# Finding a crystal with the right band gap among crystals with the rutile structure

Which of these 8 crystals with the rutile structure has a band gap of 6.75 eV, give or take 0.30 eV? We go through them one by one, computing the band gap with PBE in Elk 10.4.9. The crystal structures were relaxed beforehand with PBEsol, and these calculations start from those structures. We already know the mean atomic mass of all the candidates:

```
candidate	mean atomic mass (u)
GeO2	34.9
SnSe2	92.2
WO2	71.9
HfO2	70.2
CaF2	26.0
MnF2	31.0
MgF2	20.8
ZnF2	34.5
```

So, going by earlier results for crystals with the rutile structure, a higher mean atomic mass mostly means a smaller band gap, and that is how the candidate is chosen.

We start with MnF2, and its band gap comes out as 2.20 eV.

The value is too low. The next choice is therefore MgF2, which has a lower mean atomic mass of 20.8 u, and its result is 7.10 eV.

Drawing a straight line through the last two points, the target should sit near a mean atomic mass of 21.5 u. The closest remaining candidate is CaF2, at 26.0 u, which gives 6.95 eV.

This is the one we wanted, and the search ends after three runs.